## Reaching a chosen lattice parameter a in ZrTi2TaSi8 (Pmm2) by adjusting share of Si replaced by Sb

The question here concerns ZrTi2TaSi8 (Pmm2): what share of Si replaced by Sb brings its lattice parameter a to 3.60 Å, give or take 0.01 Å? Calculations with PBEsol, carried out in VASP 6.6.1, provide the answer. The settings available for the runs are limited to 0, 3.12, 6.25 and 12.5 %.

Starting at 12.5 %, we obtain 3.67 Å.

An extreme setting was used for the first run, and the value it produced is too high. This leaves settings on one side only, and the natural next step is 6.25 %. That run gives 3.60 Å.

With this result inside the tolerance, the search stops, having taken two runs in total.